## A worked search: longitudinal speed of sound across crystals that contain carbon

The task is to find a crystal with a longitudinal speed of sound of 3.76 km/s among 13 crystals that contain carbon. A result within 0.10 km/s counts. We run PET-MAD-S 1.6 in UPET, one candidate at a time.

Before we start, here is the volume per atom of each candidate, taken from earlier calculations.

```
candidate,structure,volume per atom (Å³)
TiNbAlC,R3m,14.23
Si8GeSn6C,Cm,23.76
TiTaCN,Cm,10.43
TiNb2AlC2,P6_3/mmc,13.03
Ta6C2N,P312,13.61
VWSiC,Pmm2,12.51
Nb4Ru2CN,P-3m1,13.75
Hf4TaNb2C7,Cm,11.83
HfTi2CN2,Imm2,10.55
Zr3Nb2C5,I4/mmm,12.26
GaIn3Tl4C6,Pm,17.78
Hf3TaC4,Pm-3m,12.07
TaSi2C3,P3m1,11.59
```

Among crystals that contain carbon, a larger volume per atom mostly goes with a lower longitudinal speed of sound. This guides our choice.

Candidate one is TiTaCN, with a result of 6.79 km/s. Too high, so the next pick has a larger volume per atom. That is GaIn3Tl4C6, at 17.78 Å³, and it comes out at 3.83 km/s. That is our crystal. In total we made two runs.